Question: which of 12 films that contain zinc has an ionisation energy of 5.45 eV, within 0.07 eV? The ionisation energy is calculated with PBEsol+D3(BJ) in SIESTA 5.4.2, one candidate at a time. The atomic positions and cells were relaxed with PBEsol before this step.

Each candidate has a known band gap from earlier work. The values are these:

| candidate | crystal structure | film | band gap (eV) |
|---|---|---|---|
| InGaZnO4(11-20) | R3m | 6.6 Å | 1.688 |
| ZnCdTe2(11-20) | R3m | 8.8 Å | 1.843 |
| Mg3ZnO4(010) | C2/m | 6.0 Å | 1.589 |
| Zn3Hg3Te2Se4(100) | – | 11 Å, Te at the surface | 0.668 |
| ZnCd3Se4(010) | Cm | 8.4 Å | 1.855 |
| Zn4HgS5(11-20) | R3m | 5.8 Å | 2.301 |
| Zn3Hg3Se4S2(100) | – | 11 Å, S at the surface | 1.173 |
| ZnSiCS(11-20) | R3m | 6.6 Å | 1.085 |
| K4ZnAs2(11-20) | R-3m | 14.2 Å | 0.438 |
| MgZnCd3Te5(11-20) | R3m | 4.5 Å | 2.490 |
| ZnSnO3(0001) | R-3 | 9.4 Å | 2.228 |
| ZnHgSe2(100) | – | 11 Å, Se at the surface | 1.088 |

For films that contain zinc, a larger band gap mostly goes with a higher ionisation energy. We use this to pick the next candidate. Zn3Hg3Se4S2(100) is calculated first. It gives 5.53 eV. The result is above the target. So the next pick is ZnHgSe2(100), with a smaller band gap of 1.088 eV. It gives 5.41 eV. The tolerance is met, so this is the crystal we wanted.